Among 10 crystals with the rock-salt structure that contain nitrogen, we look for one with a density of 4.500 g/cm³, to within 0.400 g/cm³. Calculations use rSCAN in GPAW 26.7.0, one candidate per run. The table below gives the known mean atomic mass of every candidate.

```
candidate  mean atomic mass (u)
YN                           51
AlN                          20
TaN                          97
ZrN                          53
HfN                          96
InN                          64
WN                           99
ScN                          29
NbN                          53
TiN                          31
```

We choose candidates with one rule in mind: in earlier results for crystals with the rock-salt structure that contain nitrogen, those with a higher mean atomic mass mostly had a higher density.

We start with WN. Its density comes out as 16.241 g/cm³. That result is too high, so a crystal with a lower mean atomic mass comes next: ScN, whose mean atomic mass is 29 u. It gives 4.327 g/cm³. This crystal meets the target, and the search ends after two runs.